Dependence of the static permittivity of LiCl (rock salt) on biaxial strain in the (110) plane

The question addressed here is at which biaxial strain in the (110) plane the static permittivity of LiCl (rock salt) comes to 12.3 within 0.2. Calculations with PBEsol in Quantum ESPRESSO 7.5 provide the answer. Calculations are available only at the settings -2, -1, 0, +1 and +2 %.

The first run, at 0 %, gives 11.5. As the value falls short of the target and the direction of change is not yet known, a further run at +2 % is made. It yields 13.6.

By a linear estimate through the last two points, the target lies at about +0.8 %. The next run therefore uses +1 % and gives 12.4. With the result inside the tolerance, the search is complete after three runs.